### Finding a target mean nearest-neighbour distance among crystals that contain indium

Among 13 crystals that contain indium, I searched for a mean nearest-neighbour distance of 2.803 Å within 0.040 Å, running PBEsol in Quantum ESPRESSO for one candidate at a time.

Known beforehand for each candidate is its mean atomic mass:

```
candidate           mean atomic mass (u)
ScGa2InO6 (P-3m1)                   39.5
ScInCdC2 (P-4m2)                    59.2
InSe (Pnnm)                         96.9
InBN2 (R3m)                         38.4
In4PbI6 (Pbam)                     129.8
TiInF4 (P-43m)                      39.8
In4NiAg (I422)                     104.3
LiIn (CsCl type)                    60.9
Al4GaInP6 (C222)                    39.9
Sc2AlInN4 (I4/mmm)                  36.0
InAlN2 (P3m1)                       42.5
In2O (Pn-3m)                        81.9
AlGaIn2AsP3 (Amm2)                  61.8
```

Previous results for crystals that contain indium say that a higher mean atomic mass mostly means a larger mean nearest-neighbour distance, at least within this group. The search relies on that.

InSe first: 2.646 Å.

Since the value is too low, a higher mean atomic mass is needed. In4NiAg, with 104.3 u, gives 2.791 Å.

This crystal meets the target within the tolerance. Total: two runs.